Picking one of the crystals that contain oxygen by its minimum direct gap

The target was a minimum direct gap of 8.106 eV, within 0.100 eV, and the candidates were 16 crystals that contain oxygen. I calculated them one at a time with HSE06@PBE in GPAW 26.7.0. The geometries came from an earlier relaxation with PBEsol. The mean atomic mass of each candidate was already known and is listed below.

| candidate | structure | mean atomic mass (u) |
|---|---|---|
| LaSb3O8 | Cm | 52.68 |
| ZrSnPb2O6 | R3m | 72.03 |
| SiGeO4 | P2_1/c | 27.45 |
| Cs2PbO3 | Cmc2_1 | 86.84 |
| Na2CO3 | C2/m | 17.66 |
| SiGeO4 | P2 | 27.45 |
| ZrMoO5 | I4mm | 38.17 |
| Cd3S3O10 | P2_1 | 37.09 |
| Na2NbSbO6 | R-3 | 35.66 |
| KNbWO6 | Imma | 45.76 |
| LaYO3 | P3m1 | 55.16 |
| CO2 | P6_322 | 14.67 |
| MgHgAs2O7 | C2 | 44.25 |
| LuGaO3 | Cm | 58.54 |
| K2PbO3 | Cmcm | 55.57 |
| Sr3SeO2 | P-3m1 | 62.30 |

Earlier results for crystals that contain oxygen showed that those with a higher mean atomic mass mostly had a smaller minimum direct gap, so I used that to guide the choice.

The search began with LaSb3O8, for which I got 3.564 eV. Since the value was too low, I went for CO2, with a lower mean atomic mass of 14.67 u. It came out at 8.153 eV. The result was within the tolerance, so the search among the crystals ended here after two runs.